Among 9 crystals of space group C2/m that contain tellurium, one with a minimum direct gap of 0.36 eV, within 0.03 eV, is wanted. The calculations are done with PBE+D3(BJ) in VASP 6.6.1, candidate by candidate.

The table below collects the formation energy of the candidates, taken from earlier calculations.

```
candidate,formation energy (eV/atom)
WMoTe4,-0.1696
AsPTe3,0.0496
GaTe,-0.3093
CdPTe3,-0.0288
Y4TeSeO4,-3.1069
P2TeO8,-1.5290
WMoTeSe3,-0.4961
WTeS,-0.4924
Ga3Te2Se,-0.3765
```

In earlier results for crystals of space group C2/m that contain tellurium, the formation energy and the minimum direct gap mostly move in opposite directions, so a higher formation energy points to a smaller minimum direct gap. This guides the choice. We begin with Ga3Te2Se. Its minimum direct gap comes out as 0.77 eV. Too high. The next choice is AsPTe3, with a higher formation energy of 0.0496 eV/atom, and it yields 0.28 eV. From a linear estimate, a formation energy of about -0.0200 eV/atom should hit the target. Of the remaining crystals, CdPTe3 is closest at -0.0288 eV/atom, and its result is 0.54 eV. After three runs, the search ends without a match. From the results so far and the rule that guided the search, the crystal we are looking for should have a formation energy between -0.0288 eV/atom and 0.0496 eV/atom. However, none of the untried candidates falls in that range. The closest result was that of AsPTe3, at 0.28 eV.